The question here is the pressure at which the minimum optical phonon frequency of ZrHf3O8 (Pmm2) comes to 86 cm⁻¹, within 1 cm⁻¹. It is answered by calculations with PBEsol in the unnamed code. Calculations can be done at 0, 2, 4 and 6 GPa and at no other setting.

Starting at 0 GPa, the result is 79 cm⁻¹. A value that is too low at the outermost setting leaves a single direction open. The search therefore continues with 2 GPa and obtains 82 cm⁻¹.

The last two runs, joined by a straight line, point to about 4.7 GPa. At 4 GPa, the nearest setting available, the result is 85 cm⁻¹. With this value the target of 86 cm⁻¹ is met, and no further run is needed.